This search looks for the strain along [100] under uniaxial stress that gives Ba2SrTi3O9 (Cmmm) a volume per atom of 12.44 Å³. The tolerance is 0.02 Å³. Each run uses r2SCAN in VASP. Only -2.4, -1.2, 0, +1.2 and +2.4 % can be used. Other settings are not available for runs.

The first run is at −2.4 %. It gives 12.35 Å³. The value so far is too low. It is known that stretching a crystal usually gives it more volume. The next setting is therefore 0 %. It gives 12.51 Å³. The last two runs suggest, on a straight line, a setting of about −1.1 %. The nearest available one is −1.2 %. At −1.2 %, the value is 12.43 Å³. The result meets the target of 12.44 Å³ within the tolerance. The search stops after three runs.